This search goes through 9 films that contain sulfur to find one with an ionisation energy of 5.221 eV, within 0.090 eV. The ionisation energy is calculated for one candidate at a time, using HSE06@PBE in GPAW. We relaxed the structures with PBEsol first and then ran the calculations on them. The table below lists the band gap for each candidate, as found in earlier calculations.

| candidate | crystal structure | film | band gap (eV) |
|---|---|---|---|
| In2SeS(100) | Pmn2_1 | 6.0 Å | 1.28 |
| Mg3Se2S(010) | Cmc2_1 | 10.8 Å | 3.73 |
| SnS(110) | Pnma | 5.6 Å | 1.33 |
| MgZn2HgS4(11-20) | P3m1 | 3.9 Å | 3.48 |
| Zr3Hf3S4O8(001) | – | 8 Å, S at the surface | 3.36 |
| Ge2TeS(010) | Cm | 6.0 Å | 1.01 |
| CaSO4(110) | F-43m | 6.0 Å | 6.88 |
| Li2In2S3O(11-20) | – | 8 Å, O at the surface | 3.42 |
| Cd3TeSeS(010) | Cm | 4.3 Å | 2.82 |

Earlier results for films that contain sulfur show that those with a larger band gap mostly have a higher ionisation energy. We use that to pick the next candidate.

The first candidate is Cd3TeSeS(010), and its ionisation energy comes out as 6.190 eV.

To bring the value down, we choose a crystal with a smaller band gap, namely In2SeS(100) (1.28 eV). The result is 5.915 eV.

That is too high, so we pick a crystal with a smaller band gap next: Ge2TeS(010), whose band gap is 1.01 eV. It gives 4.988 eV.

We stopped here without a match. Going by the results so far and the rule we searched with, the crystal we want should have a band gap between 1.01 eV and 1.28 eV, but none of the untried candidates falls in that range. The closest we got was Ge2TeS(010), at 4.988 eV.